We searched for the biaxial strain in the (110) plane that brings the mean nearest-neighbour distance of NiO (rock salt) to 2.0976 Å within 0.0010 Å, using rigid-ion Morse in LAMMPS. The calculations are limited to -1.6, -0.8, 0, +0.8 and +1.6 %.

A first calculation at 0 % yields 2.0948 Å.
+0.8 % is run next, because the value is too low and stretching a crystal usually moves its atoms apart. It gives 2.0979 Å.
After two runs, +0.8 % gives 2.0979 Å, which meets the target.
By interpolation, the value 2.0976 Å itself lies at about +0.723 %.